# Finding the pressure that gives HfO2 (fluorite) the band gap we want

Our task is to find the pressure at which HfO2 (fluorite) has a band gap of 3.84 eV, within 0.01 eV. We shall do this by running PBE calculations in the unnamed code. Runs are possible at -2, -1, 0, 1.8, 3, 4.2, 7, 9, 15, 18, 30, 45, 50, 60, 75 and 100 GPa, and at no other settings in between or beyond these.

Our first calculation is at 0 GPa. The result is 3.75 eV.

Too low, then. One run alone does not show the direction, so we also run at 9 GPa, which gives 3.83 eV.

That is close enough to the target of 3.84 eV, and we can stop.